The question for AlGaB2N4 (R3m) is which pressure puts its basal-plane lattice thermal conductivity at 300 K at 48.0 W/(m K), allowing 1.0 W/(m K) either way. We find out with r2SCAN calculations in VASP. Only the settings 0, 3, 6 and 9 GPa were available for the calculations.

The first run, at 0 GPa, gives 23.6 W/(m K). Our first run used the outermost setting there is, and the value it gave is too low. That leaves just one side to explore, so we move on to 6 GPa, which yields 38.9 W/(m K).

The straight line through the last two points meets the target at roughly 9.6 GPa. At 9 GPa, the closest available setting, the result is 47.6 W/(m K). The result is within the tolerance, so the search is complete after three runs in total.

The runs discussed so far are summarised below in the order in which they were performed.

| pressure (GPa) | basal-plane lattice thermal conductivity at 300 K (W/(m K)) |
|---|---|
| 0 | 23.6 |
| 6 | 38.9 |
| 9 | 47.6 |